# Which of the crystals with the half-Heusler structure has the minimum direct gap we want?

Calculations with r2SCAN in VASP are made one candidate at a time, to find which of 13 crystals with the half-Heusler structure has a minimum direct gap of 0.65 eV, within 0.10 eV.

Each candidate's volume per atom has been calculated before, and the values are listed below.

| candidate | volume per atom (Å³) |
|---|---|
| TaIrGe | 17.887 |
| VIrSi | 15.569 |
| VFeSb | 15.880 |
| NbRhGe | 17.473 |
| TiRhSb | 18.993 |
| NbRhSn | 19.563 |
| LiGaSi | 16.723 |
| NbRuBi | 20.608 |
| NbTlPt | 20.744 |
| ZrIrAs | 19.158 |
| LiAlC | 9.785 |
| HfNF | 11.171 |
| VFeBi | 17.064 |

For crystals with the half-Heusler structure, earlier calculations suggest that the minimum direct gap is mostly smaller when the volume per atom is larger. The choice of candidates follows that trend.

A calculation for VFeBi opens the search and yields 1.20 eV. Above the target, then. Next in line is ZrIrAs, chosen for its larger volume per atom of 19.158 Å³, and it gives 0.65 eV. This is the crystal the search was looking for, found after two runs.